Using AM05 in SIESTA, we search for the pressure at which the volume per atom of InBN2 (R3m) equals 10.015 Å³, give or take 0.030 Å³. Calculations are available only at 0, 2.5, 5 and 10 GPa, so the answer has to be one of these settings.

The search opens with a run at 0 GPa, which gives 10.546 Å³. The value so far is too high. Since pressure lowers the volume per atom, the next setting to try is 5 GPa, which gives 10.257 Å³. From a straight line through the two latest points, the target should lie at roughly 9.2 GPa. A run at 10 GPa, the nearest setting to this, yields 10.000 Å³. This is within the tolerance, so the search ends here.